The question here is at which pressure the band gap of Bi2SeO2 (I4/mmm) reaches 1.155 eV, within 0.009 eV. We answer it with calculations using HSE06@PBE in GPAW. The crystal structures were relaxed beforehand with a different method, PBE. Keep in mind that runs exist for 0, 1.5, 3 and 4.5 GPa only.

We start at 0 GPa, which gives 1.086 eV.

With the first run at the edge of the range and its value too low, there is just one direction left. We continue with 3 GPa and obtain 1.209 eV.

A straight line through the last two runs reaches the target at about 1.7 GPa. The nearest setting available is 1.5 GPa, which gives 1.150 eV.

With this result the target of 1.155 eV is met, and the search ends.

For reference, all of these runs are collected in the following table, in the order they were carried out.

| pressure (GPa) | band gap (eV) |
|---|---|
| 0 | 1.086 |
| 3 | 1.209 |
| 1.5 | 1.150 |